For Ta5NbN3 (Cm), we look for the biaxial strain in the (001) plane that gives a volume per atom of 13.37 Å³ (within 0.03 Å³). Calculations with r2SCAN in the unnamed code will tell us. The answer must come from the settings we can actually run. Those are -2, -1, 0, +1 and +2 %, and only those.

The first run is at 0 %. It gives 13.31 Å³.

We are too low at the moment. Recall that stretching a crystal usually gives it more volume. This points us to +1 %, which gives 13.47 Å³.

So the available settings are not fine enough. The target of 13.37 Å³ falls between the results for 0 % and +1 %, two neighbours, and both miss. The closer result is for 0 %: 13.31 Å³. A linear estimate places the target at about +0.4 %.